# Finding the thickness of a film with (11-20) faces for a target electron affinity in Zn3HgS4 (P3m1)

At which thickness of a film with (11-20) faces does the electron affinity of Zn3HgS4 (P3m1) come to 4.13 eV, within 0.02 eV? This is answered with calculations in the unnamed plane-wave code, using PBEsol. The only settings that can be computed are 3.9, 5.8, 7.7 and 9.6 Å.

A first calculation at 5.8 Å yields 3.97 eV. This is too low. With one run, the right direction is unknown. The second run uses 3.9 Å. Its result is 3.66 eV. The change moved away from the target. So the search turns to 7.7 Å, on the other side. The result is 4.14 eV. The result falls inside the tolerance. The search is complete.